Search for a target effective electron mass among crystals that contain tellurium

I look among 9 crystals that contain tellurium for one with an effective electron mass of 0.21 mₑ, to within 0.01 mₑ. Each candidate is calculated in turn with PBEsol+D3(BJ) in GPAW.

From earlier calculations I already have the band gap of each candidate:

| candidate | band gap (eV) |
|---|---|
| Ga2Au2TeS3 (C2) | 0.8 |
| ZnTe (zinc blende) | 1.4 |
| Li2Ga2TeSe3 (C2) | 2.1 |
| Li2Ga2TeS3 (C2) | 2.5 |
| Zn4TeSe2S (P3m1) | 0.4 |
| Ga2Cu2TeS3 (C2) | 0.6 |
| Sr4Te3S (Pm-3m) | 1.6 |
| Al2Te3 (R3) | 0.6 |
| Sr4TeS3 (Pm-3m) | 1.9 |

In earlier results for crystals that contain tellurium, band gaps and effective electron masses mostly rise together, a larger band gap with a larger effective electron mass. That guides which candidate I try.

1. First candidate: Sr4Te3S. Its effective electron mass comes out as 0.33 mₑ.
2. Too high. I switch to a smaller band gap, choosing Ga2Au2TeS3 at 0.8 eV: 0.21 mₑ.

This is the crystal sought. Search finished after two runs.